# Finding the biaxial strain in the (10-10) plane that gives GaInAs2 (P3m1) a prescribed mean nearest-neighbour distance

For GaInAs2 (P3m1), the mean nearest-neighbour distance depends on the biaxial strain in the (10-10) plane. The aim is to find the setting that gives 2.554 Å within a tolerance of 0.001 Å, and r2SCAN calculations in GPAW are used for this. It is assumed that runs are possible at 0, +0.8, +1.6 and +2.4 % and at no other settings.

A starting value of 2.524 Å is obtained at 0 %. It is known that stretching a crystal usually moves its atoms apart. With the current value too low, the setting is therefore moved to +1.6 %, and 2.544 Å is obtained.

If the last two points are joined by a straight line, the target is met at roughly +2.40 %. At +2.4 %, the nearest setting that can be used, the result is 2.553 Å. Since this lies within the tolerance, no further run is needed.

In the table that follows, the runs are reproduced in the sequence in which they were carried out.

```
strain (%)  mean nearest-neighbour distance (Å)
0                                         2.524
1.6                                       2.544
2.4                                       2.553
```